The aim was to find the biaxial strain in the (001) plane at which the volume per atom of HfTi2TaO8 (Pmmm) reached 11.106 Å³, within 0.020 Å³. This was determined by calculations with PBEsol in VASP. The calculations were restricted to -1, -0.5, 0, +0.5 and +1 %, and no other settings were available.

Starting at +0.5 %, the calculation gave a value of 11.372 Å³. The current value was too high, and because stretching a crystal usually gives it more volume, the search turned to the side this implied. At 0 % the result was 11.284 Å³. From a linear estimate based on the last two runs, the target was expected at about -1.01 %. The next run, at -1 %, gave 11.110 Å³. The search was completed at -1 %, where the value of 11.110 Å³ met the target.